One of 13 crystals that contain potassium is wanted with a band gap of 3.600 eV, within 0.300 eV. Candidates are calculated one at a time with HSE06@PBE, using GPAW. These calculations started from structures already relaxed with PBEsol. What is known beforehand is the mean atomic mass of each crystal, listed in the table below.

```json
[
  {"candidate": "KCaBi", "structure": "P4/nmm", "mean atomic mass (u)": 96.05},
  {"candidate": "KLiTa2O6", "structure": "R32", "mean atomic mass (u)": 50.39},
  {"candidate": "K3BrO", "structure": "Pm-3m", "mean atomic mass (u)": 42.64},
  {"candidate": "KLiNb2O6", "structure": "R32", "mean atomic mass (u)": 32.78},
  {"candidate": "RbK2Au3Sb2", "structure": "R3m", "mean atomic mass (u)": 124.76},
  {"candidate": "CsKSnCl6", "structure": "F-43m", "mean atomic mass (u)": 55.94},
  {"candidate": "KYCd2Cl8", "structure": "Cm", "mean atomic mass (u)": 53.04},
  {"candidate": "KPbBr3", "structure": "cubic perovskite", "mean atomic mass (u)": 97.20},
  {"candidate": "RbKAl2F8", "structure": "Cmmm", "mean atomic mass (u)": 27.54},
  {"candidate": "K2Li2I2O", "structure": "I4/mmm", "mean atomic mass (u)": 51.70},
  {"candidate": "KNaMgF4", "structure": "I4mm", "mean atomic mass (u)": 23.20},
  {"candidate": "KYHf2Se6", "structure": "Amm2", "mean atomic mass (u)": 95.88},
  {"candidate": "KMgP", "structure": "P4/nmm", "mean atomic mass (u)": 31.46}
]
```

For crystals that contain potassium, previous calculations show that those with a higher mean atomic mass usually have a smaller band gap, and the search makes use of this trend. The search starts with RbK2Au3Sb2, which gives 1.462 eV. Since the value is below the target, the search moves to a crystal with a lower mean atomic mass, namely KCaBi (96.05 u), which gives 1.493 eV. That is too low, so the next candidate should have a lower mean atomic mass: KYCd2Cl8, with 53.04 u. It gives 4.481 eV. Drawing a straight line through the two latest results suggests a mean atomic mass of roughly 65.72 u. The nearest remaining candidate is CsKSnCl6, at 55.94 u, which yields 3.880 eV. With that, the target of 3.600 eV is met within the tolerance, and the search has found its crystal after four runs.